Which biaxial strain in the (001) plane brings the Fermi velocity of NbGe2 (I4/mmm) to 6.86 ×10⁵ m/s, within 0.01 ×10⁵ m/s, was established by successive PBEsol calculations with GPAW 26.7.0. Only the settings -1.5, -0.75, 0, +0.75 and +1.5 % can be examined, as the runs are restricted to these values.

The value obtained at 0 %, the starting point, is 6.93 ×10⁵ m/s.

The result lies above the target. To find out which way to go, a further run at +0.75 % was performed, which gives 6.86 ×10⁵ m/s.

That result falls within the tolerance, which brought the search to an end.